The density of In7As2P5 (R3m) as a function of biaxial strain in the (0001) plane, and where it meets the target

The question is at which biaxial strain in the (0001) plane the density of In7As2P5 (R3m) reaches 4.934 g/cm³, to within 0.005 g/cm³. We answer it by calculation with PBE+D3(BJ) in CP2K. The calculations are limited to a fixed set of settings, namely 0, +0.5, +1 and +1.5 %, and no values in between are available.

We begin at +0.5 % and obtain 4.901 g/cm³. The value so far is too low. Since stretching a crystal usually lowers its density, the next setting should lie on the side this indicates, and so we take 0 %, which gives 4.935 g/cm³. This is within the tolerance, and the search is complete after two runs.